# Comparing crystals that contain indium against a target formation energy

This brief searches 11 crystals that contain indium for one whose formation energy is -1.044 eV/atom, to within 0.050 eV/atom. Each candidate is calculated in turn with LDA, using VASP 6.6.1.

The mean nearest-neighbour distance of each candidate is known from earlier calculations and is listed below.

```
candidate,structure,mean nearest-neighbour distance (Å)
Sc6In2CN,Fm-3m,2.386
InAuO2,P6_3/mmc,2.055
Al3In3Sb5P,P3m1,2.647
GaIn2P3,Cm,2.412
MgAl2InSi2,Pmn2_1,2.639
InTe,R3m,2.782
AlIn2As2P,Cm,2.443
Sc2InN3,I4/mmm,2.199
In2Ag,I4/mcm,2.866
Ga2InAs3,I-4m2,2.469
GaInN2,P3m1,1.993
```

The choice here is guided by earlier results for crystals that contain indium: a larger mean nearest-neighbour distance mostly comes with a higher formation energy.

Calculating Sc2InN3 first gives a formation energy of -1.511 eV/atom.

Too low. A larger mean nearest-neighbour distance should help, so AlIn2As2P (2.443 Å) comes next and yields -0.304 eV/atom.

A linear estimate based on the last two results points to a mean nearest-neighbour distance of about 2.293 Å, and Sc6In2CN, the nearest remaining candidate at 2.386 Å, yields -1.066 eV/atom.

The result is close enough to -1.044 eV/atom, so this crystal is the one the search was looking for.